Which of 13 crystals of four elements has a minimum direct gap of 2.098 eV, within 0.100 eV, is settled here by calculating the candidates one after another with PBE in GPAW.

The following table gives the known mean atomic mass of every candidate.

| candidate | structure | mean atomic mass (u) |
|---|---|---|
| Ba2ZnMoO6 | Fm-3m | 53 |
| Zn2CdSnO4 | Amm2 | 53 |
| Ba3Nb2CdO9 | P-3m1 | 57 |
| MgCd2SnO4 | P4mm | 54 |
| ZrTi2SnO8 | Imm2 | 36 |
| MgZn2Hg3S6 | P3m1 | 79 |
| Ag2P2Te3S3 | Cm | 76 |
| Sr3CdPtO6 | R-3c | 61 |
| LuTa2BiSe8 | Cm | 115 |
| HfCd2SnO6 | I4/m | 62 |
| KVSO2 | P4mm | 31 |
| Y2ScTaO7 | Cmmm | 47 |
| KHf2AlO6 | Amm2 | 52 |

The choice of the next candidate draws on earlier results for crystals of four elements: there, a higher mean atomic mass mostly accompanies a smaller minimum direct gap. With MgZn2Hg3S6 as the first candidate, the result is 0.338 eV. Next comes Y2ScTaO7, chosen for its lower mean atomic mass of 47 u because the last result was too low, and it yields 3.230 eV. Linear estimation from the last two results gives a mean atomic mass of about 60 u. Of the remaining crystals, Sr3CdPtO6, at 61 u, lies nearest, and it yields 2.165 eV. This crystal is therefore the one that was sought.